## Exercise: the shear strain between [100] and [010] that gives Ge3SnTeSe3 (Pm) a chosen band gap

At what shear strain between [100] and [010] is the band gap of Ge3SnTeSe3 (Pm) equal to 0.27 eV, within 0.01 eV? We answer with SCAN runs in VASP 6.6.1. Structures: relaxed with rev-vdW-DF2 before the calculations reported here. Runs are possible only at 0, +1.8, +3.6 and +5.4 %.

At +1.8 %, the first run gives 0.36 eV. The value is above the target, but one point gives no direction. A second run at 0 % gives 0.37 eV. That went the wrong way, so the next setting is +5.4 %, across from the earlier runs. It yields 0.27 eV. This is within the tolerance, and the search stops here, after three runs.